Using CHGNet 0.3.0 in the chgnet package, runs at several settings of the pressure are made until the lattice parameter c of La2MgTiO6 (P2_1/c) lies within 0.010 Å of 9.658 Å. Calculations are available only at 0, 3, 6, 9 and 12 GPa.

The search begins at 0 GPa, with a result of 9.681 Å. It is known that pressure usually shortens the lattice parameters. With the value so far too high, the search moves to 6 GPa, which yields 9.565 Å. Since the results at 0 GPa and 6 GPa bracket the target, a run at 3 GPa follows. It gives 9.619 Å. Since 9.658 Å falls between the results for the neighbouring settings 0 GPa and 3 GPa, and neither result is within the tolerance, no setting is accepted. The closest is 0 GPa, with 9.681 Å. A straight line through both results meets the target at about 1.1 GPa.